Which of 12 crystals of space group P-6m2 has a density of 2.1 g/cm³, within 0.2 g/cm³, is determined with PBEsol in VASP, the density being calculated for one candidate at a time. For every candidate, the mean atomic mass is already available, as listed below.

| candidate | mean atomic mass (u) |
|---|---|
| Ta3In2Se6 | 113.30 |
| InSe | 96.90 |
| GaO | 42.86 |
| C | 12.01 |
| BaAlSi | 64.13 |
| SiGe | 50.36 |
| Ca3Mg | 36.13 |
| Tl2BiN3 | 109.96 |
| Sr2ZnAs2 | 78.09 |
| RbCdCO3F | 39.55 |
| TiSi | 37.98 |
| TiSi2 | 34.68 |

It is known from earlier results for crystals of space group P-6m2 that the density is mostly higher when the mean atomic mass is higher. The search is directed accordingly.

The search starts with Ca3Mg, giving 1.6 g/cm³.

This is too low, so a crystal with a higher mean atomic mass is taken next: GaO, with 42.86 u. It gives 5.3 g/cm³.

From a linear estimate through the last two results, the target corresponds to a mean atomic mass of about 37.04 u. The closest remaining candidate is TiSi, with 37.98 u, which yields 4.3 g/cm³.

The search ends without a match. The mean atomic mass of the wanted crystal is placed between 36.13 u and 37.98 u by the results so far and by the rule that guided the search. None of the candidates not yet tried lies in that range. Closest was Ca3Mg, at 1.6 g/cm³.